**Finding a crystal with a given elastic constant C33 among crystals that contain tellurium**

Calculations with CHGNet 0.3.0, run in the chgnet package, are used here to find which of 8 crystals that contain tellurium has an elastic constant C33 of 109 GPa, within a tolerance of 20 GPa, testing one candidate at a time. The table below gives the mean nearest-neighbour distance for each candidate, taken from earlier calculations.

| candidate | structure | mean nearest-neighbour distance (Å) |
|---|---|---|
| MoTe2O9 | P4/mmm | 1.9200 |
| MoTeO6 | P4/mmm | 1.9188 |
| Pb3Te2Se | P-3m1 | 3.1915 |
| Sn3Te2Se | P-3m1 | 3.1130 |
| Bi2TeO2 | I4/mmm | 2.5805 |
| LiInTe2 | I-42d | 2.7810 |
| InCuTe2 | I-42d | 2.6646 |
| Mg2Cd3Te5 | I-4m2 | 2.8372 |

Previous results for crystals that contain tellurium point to a pattern. Those with a larger mean nearest-neighbour distance tend to have a lower elastic constant C33, and this pattern steers the search.

1. Starting with MoTe2O9, we find an elastic constant C33 of 486 GPa.
2. Too high, so we move to a larger mean nearest-neighbour distance. The choice is Mg2Cd3Te5, whose mean nearest-neighbour distance is 2.8372 Å, and its result is 41 GPa.
3. A linear estimate from the two latest results suggests a mean nearest-neighbour distance of roughly 2.6970 Å. Among those not yet tried, InCuTe2 is nearest, with 2.6646 Å. Its result is 42 GPa.
4. This is too low, so the next candidate should have a smaller mean nearest-neighbour distance: Bi2TeO2, with 2.5805 Å. It gives 86 GPa.

After four runs, the search comes up empty. The results point to a mean nearest-neighbour distance somewhere between 1.9200 Å and 2.5805 Å for the wanted crystal, but no remaining candidate has one there. The nearest was Bi2TeO2, at 86 GPa.